Calculations with LDA in SIESTA are run on 11 crystals that contain strontium, one after the other, until one has an elastic constant C11 of 318.38 GPa within 10.00 GPa. The following table gives the formation energy of every candidate. The values come from earlier calculations.

| candidate | structure | formation energy (eV/atom) |
|---|---|---|
| SrSnO3 | cubic perovskite | -2.57 |
| BaSrW2O8 | I-4 | -3.06 |
| SrAgO2 | P4/mmm | -1.87 |
| SrGeS3 | cubic perovskite | -1.02 |
| Sr2VAlO6 | Fm-3m | -3.38 |
| SrHfCu10 | P6/mmm | 0.02 |
| SrGeO3 | cubic perovskite | -2.66 |
| SrPbSe2 | R-3m | -1.41 |
| BaSrH4 | P4/mmm | -0.71 |
| BaSrNb2O6 | P4/mmm | -3.46 |
| SrMg2Bi2 | P-3m1 | -0.67 |

Earlier results for crystals that contain strontium show that those with a higher formation energy mostly have a lower elastic constant C11. This guides the choice.

The search begins with SrGeS3. The calculated elastic constant C11 is 140.02 GPa. The result falls short of the target. We move to SrGeO3, with a lower formation energy of -2.66 eV/atom, and get 345.22 GPa. Drawing a straight line through the last two results gives a formation energy near -2.45 eV/atom. Next is SrSnO3, with -2.57 eV/atom. It gives 341.46 GPa. Too high. Next is SrAgO2, whose formation energy is higher at -1.87 eV/atom. The result is 323.59 GPa. This is the crystal sought. The search ends after four runs.